This search looks for the biaxial strain in the (0001) plane at which the density of Sn2SeS3 (P3m1) comes to 4.772 g/cm³, within 0.007 g/cm³. Each run uses PET-MAD-S 1.6+D3(BJ) in UPET. Only the values -1, -0.5, 0, +0.5 and +1 % can be sampled in the calculations.

The first run, at +1 %, gives 4.758 g/cm³.

The last value was too low. It is known that stretching a crystal usually lowers its density. This points to +0.5 % as the next setting. The run gave 4.791 g/cm³. We found no setting that fits. +0.5 % and +1 % are neighbouring settings, and their results bracket the target of 4.772 g/cm³. Both fall outside the tolerance. +1 % gives the closest value, 4.758 g/cm³. A straight line between the two results meets the target at about +0.79 %.